To find a crystal with a minimum direct gap of 0.947 eV, within 0.100 eV, candidates from a set of 12 crystals that contain germanium are calculated one by one. The calculations use PBE in CP2K. The crystal structures had been relaxed with LDA before these calculations were made.

The table below lists the mean atomic mass of each candidate, which was known before the search began.

| candidate | structure | mean atomic mass (u) |
|---|---|---|
| ZnGeAs2 | I-42d | 71.96 |
| MgCdGe2O4 | P4mm | 43.25 |
| Mg2HfGeO6 | R3 | 39.57 |
| Si3GeO8 | C2 | 23.74 |
| ZrHf2Ge3O9 | P4/mmm | 54.01 |
| GeO2 | rutile | 34.88 |
| Li8GeO6 | P6_3cm | 14.94 |
| ScTaGe2O6 | Fm-3m | 46.72 |
| TiPtGe | half-Heusler | 105.19 |
| MgGeO3 | R-3 | 28.99 |
| SiGeSn2O8 | Cmm2 | 38.84 |
| GeSn2N4 | P2_1/m | 52.30 |

Within crystals that contain germanium, previous results show an opposite trend between the two properties: as the mean atomic mass increases, the minimum direct gap mostly decreases. The next candidate is chosen with this in mind. The search starts with SiGeSn2O8, whose minimum direct gap turns out to be 1.710 eV. The last result is too high, so a crystal with a higher mean atomic mass is next: GeSn2N4, whose mean atomic mass is 52.30 u. It gives 0.891 eV. With this result the search is complete. It took two runs in total.